At which biaxial strain in the (001) plane does Mo (bcc) attain a density of 10.311 g/cm³ within 0.020 g/cm³? I address this question with PET-OMat-S in UPET 0.3.1. The settings available to me were -1.6, -0.8, 0, +0.8 and +1.6 %, and I have no results in between.

The initial run at 0 % gives a value of 10.091 g/cm³.
At this point my result was too low. It is known that stretching a crystal usually lowers its density, so the next setting I chose was -1.6 %, and it yielded 10.302 g/cm³.
This matches the target of 10.311 g/cm³ within the tolerance, so I stopped the search after two runs.